Which strain along [001] under uniaxial stress gives SrTi2PbO6 (I4mm) the density we want?

The task is to find the strain along [001] under uniaxial stress at which SrTi2PbO6 (I4mm) has a density of 6.71 g/cm³, within 0.01 g/cm³, using PBEsol calculations in VASP 6.6.1. Here the choice is restricted: a run can be set up at -2.25, -1.5, -0.75 and 0 %, but nowhere else.

The first run, at 0 %, gives 6.68 g/cm³. It is well established that stretching a crystal usually lowers its density. Given that the current value is too low, −1.5 % is the natural next choice, and it yields 6.74 g/cm³. A linear estimate puts the target at about −0.75 %. With −0.75 % as the closest available setting, the calculation returns 6.71 g/cm³. Close enough: the search is complete.